## Searching films that contain aluminium for a wanted minimum direct gap

We look for a minimum direct gap of 1.63 eV, within 0.07 eV, among 10 films that contain aluminium. The minimum direct gap is calculated with PBE+D3(BJ) in CP2K, one candidate at a time.

We already know the mean nearest-neighbour distance of each candidate from earlier calculations:

```json
[
  {"candidate": "AlGaBiAs(11-20)", "crystal structure": "R3m", "film": "10.8 Å", "mean nearest-neighbour distance (Å)": 2.541},
  {"candidate": "Al4SbAs3(10-10)", "crystal structure": "–", "film": "14 Å, Sb at the surface", "mean nearest-neighbour distance (Å)": 2.471},
  {"candidate": "Al4As3N(10-10)", "crystal structure": "–", "film": "14 Å, N at the surface", "mean nearest-neighbour distance (Å)": 2.254},
  {"candidate": "GaAlSb2(11-20)", "crystal structure": "R3m", "film": "8.8 Å", "mean nearest-neighbour distance (Å)": 2.664},
  {"candidate": "AlAs(10-10)", "crystal structure": "–", "film": "14 Å, As at the surface", "mean nearest-neighbour distance (Å)": 2.434},
  {"candidate": "Al2GaN3(010)", "crystal structure": "Imm2", "film": "9.4 Å", "mean nearest-neighbour distance (Å)": 1.861},
  {"candidate": "AlInO3(100)", "crystal structure": "C2/m", "film": "12.8 Å", "mean nearest-neighbour distance (Å)": 1.855},
  {"candidate": "Al2GaAs2P(010)", "crystal structure": "Imm2", "film": "12.0 Å", "mean nearest-neighbour distance (Å)": 2.388},
  {"candidate": "AlAgSeS(010)", "crystal structure": "Cc", "film": "8.3 Å", "mean nearest-neighbour distance (Å)": 2.358},
  {"candidate": "AlGaO3(0001)", "crystal structure": "R-3", "film": "8.8 Å", "mean nearest-neighbour distance (Å)": 1.870}
]
```

We can lean on earlier results for films that contain aluminium. In those, crystals with a larger mean nearest-neighbour distance mostly had a smaller minimum direct gap. The choice follows this trend.

We begin with Al4SbAs3(10-10) and get 0.85 eV. That is too low. So next we pick a crystal with a smaller mean nearest-neighbour distance: Al4As3N(10-10), at 2.254 Å. It gives 0.97 eV. We are below the target. So we look for a smaller mean nearest-neighbour distance. AlGaO3(0001), at 1.870 Å, gives 3.53 eV. After three runs, the search stops here without a match. The results so far, read together with the rule that guided the search, put the wanted mean nearest-neighbour distance between 1.870 Å and 2.254 Å. None of the untried candidates falls in that range. The closest result was for Al4As3N(10-10), at 0.97 eV.